Sought: the biaxial strain in the (0001) plane that gives Mg2TiGeO6 (R3) an effective electron mass of 1.26 mₑ ± 0.01 mₑ. Method: PBEsol. Program: VASP 6.6.1. Calculations are available only at 0, +1.2, +2.4 and +3.6 %.

Run 1: 0 %, result 1.37 mₑ.

Run 1 was placed at a boundary setting and returned a value above the target. All remaining candidates lie on one side of it. The next run, at +2.4 %, returned 1.28 mₑ.

Right direction, insufficient step. Continuing to +3.6 % gives 1.26 mₑ.

This is within the tolerance of the target, and the search ends.